Zn2Al3InO8 (R-3m): pressure needed for a given minimum direct gap

Zn2Al3InO8 (R-3m), minimum direct gap. Want 3.12 eV, within 0.02 eV. Will scan pressure. PBE calculations in SIESTA 5.4.2. Settings are limited to 0, 4, 8 and 12 GPa. Other values cannot be run.

First run at 0 GPa: 2.82 eV. Too low at the first run, which sat at the edge of the settings. So we can only go one way. The next run uses 8 GPa. Result: 3.06 eV. Still short of target. Pushed on to 12 GPa. Result is 3.17 eV. None of the settings gives a result within the tolerance. The target, 3.12 eV, lies between the results of the neighbours 8 GPa and 12 GPa. 12 GPa is nearest, with 3.17 eV. A straight line between them gives about 10.2 GPa at the target.